Search over strain along [110] under uniaxial stress for a chosen volume per atom of ZnS (zinc blende)

Target: a volume per atom of 19.775 Å³ for ZnS (zinc blende), within 0.005 Å³. Calculations with Stillinger-Weber in LAMMPS 22 Jul 2025 search over strain along [110] under uniaxial stress. Runs can be made at -1, -0.5, 0, +0.5 and +1 % and at no other settings.

Run one: −1 %, with 19.701 Å³. The current value is too low. As stretching a crystal usually gives it more volume, the search steps to 0 % and obtains 19.749 Å³. A straight line through the last two runs reaches the target at about +0.54 %. The nearest available setting, +0.5 %, gives 19.775 Å³. The result lies within tolerance, and the search is complete after three runs.